# Search for the isotropic strain that gives Mg3Sb2 (P-3m1) a target shortest interatomic distance

Target: a shortest interatomic distance of 2.861 Å for Mg3Sb2 (P-3m1), within 0.006 Å, reached by adjusting the isotropic strain. Each run is a PBE calculation in the unnamed code. No settings other than 0, +0.65, +2.12 and +5.68 % are available for runs.

A first run at 0 % gives 2.847 Å. So far the result is too low. It is known that stretching the lattice lengthens the bonds. The next setting was therefore +2.12 %, which gave 2.896 Å.

A straight line through the two latest results meets the target at about +0.61 %. The setting +0.65 % is taken as nearest and gives 2.862 Å. This is close enough to the target. The search was completed in three runs.